## A target Debye temperature among crystals that contain yttrium

We seek a crystal among 15 crystals that contain yttrium with a Debye temperature of 388.6 K, within 20.0 K. The Debye temperature is computed for one candidate at a time. The calculations use SevenNet-0 in SevenNet 0.13.0. The volumes per atom below are taken from earlier calculations, one per candidate.

| candidate | volume per atom (Å³) |
|---|---|
| YNbO4 (P2_1) | 12.5 |
| YAlIn2N4 (Cmmm) | 12.3 |
| YPtBi (P4_2/mmc) | 26.2 |
| YAl4Ga4InN10 (Pm) | 10.0 |
| YRu2ReSi2 (Cmmm) | 16.4 |
| Y3Al2InN6 (P3m1) | 15.7 |
| Y4AlN5 (I4/mmm) | 13.8 |
| YAs (rock salt) | 25.0 |
| Y3NbO7 (Cmmm) | 13.9 |
| YPbPS (P4/mmm) | 24.5 |
| Y2CoSn8 (P4/mmm) | 24.5 |
| YScIn (P3m1) | 26.0 |
| YScAl2In2N6 (P3m1) | 11.6 |
| YAl3 (Cu3Au type) | 19.4 |
| Y2Si3As4O3 (P-42_1m) | 20.6 |

We limit the rule to crystals that contain yttrium. For these, earlier results show that a larger volume per atom mostly means a lower Debye temperature. The next candidate is chosen accordingly.

YAl3 is calculated first. Its Debye temperature is 362.7 K. The value falls short of the target. We pick a smaller volume per atom. YRu2ReSi2 has 16.4 Å³ and yields 308.7 K. YRu2ReSi2 did not behave as expected. Its value moved away from the target. The volume per atom alone does not decide the result. We continue. Since the result is too low, the next candidate should have a smaller volume per atom. Y4AlN5, at 13.8 Å³, gives 574.4 K. A straight line through the last two results puts the target at a volume per atom of about 15.6 Å³. Among those left, Y3Al2InN6 comes nearest, at 15.7 Å³. It gives 377.9 K. This crystal is the one we were looking for. The search ends.